### Searching crystals that contain iodine for a target minimum direct gap

Among 12 crystals that contain iodine, we look for a minimum direct gap of 2.08 eV within 0.10 eV. Candidates are run one after another with HSE06 in PySCF 2.15.1. All crystal structures used here come from an earlier relaxation with PBE. Known values of mean atomic mass for all candidates:

| candidate | mean atomic mass (u) |
|---|---|
| BaPbPI (Pmm2) | 125.6 |
| Ag3I2Br (P-3m1) | 109.6 |
| TlI (rock salt) | 165.6 |
| Cs4I3Br (Im-3m) | 124.0 |
| Ag3IBr2 (P-3m1) | 101.7 |
| RbI (rock salt) | 106.2 |
| CuI (zinc blende) | 95.2 |
| LiI (rock salt) | 66.9 |
| K3IBr2 (P-3m1) | 67.3 |
| LaI3 (P6_3/m) | 129.9 |
| Pb2SbI (P3m1) | 165.8 |
| CsSnI2Cl (Pmmm) | 108.2 |

Among crystals that contain iodine, a higher mean atomic mass has mostly gone with a smaller minimum direct gap in earlier results, and the search uses this as a guide.

For Ag3IBr2, the first candidate, the result is 1.54 eV. Too low. Moving to a lower mean atomic mass, we try CuI (95.2 u) and get 2.06 eV. The search is therefore over: this crystal meets 2.08 eV.